The question here is at which strain along the line at right angles to a shortest lattice vector under uniaxial stress the electron affinity of CaCl2 (single layer) reaches 2.749 eV, within 0.009 eV. We answer it with LDA calculations in SIESTA 5.4.2. The available settings for this search are -3, -1.5, 0, +1.5 and +3 %, so the answer has to be taken from these alone.

We begin at 0 %, which yields 2.684 eV. The value is below the target. Since one run alone does not indicate the direction, we try +1.5 %, which gives 2.655 eV.

Drawing a straight line through the two most recent points gives roughly -3.4 % for the target. The closest setting we can use is -3 %, and it yields 2.813 eV. From a straight line through the latest two values, the target falls at roughly -1.2 %. Running the nearest setting, -1.5 %, gives 2.747 eV. This is within the tolerance, and the search ends with four runs in total.

For reference, every run from the preceding steps is collected here in chronological order.

| strain (%) | electron affinity (eV) |
|---|---|
| 0 | 2.684 |
| 1.5 | 2.655 |
| -3 | 2.813 |
| -1.5 | 2.747 |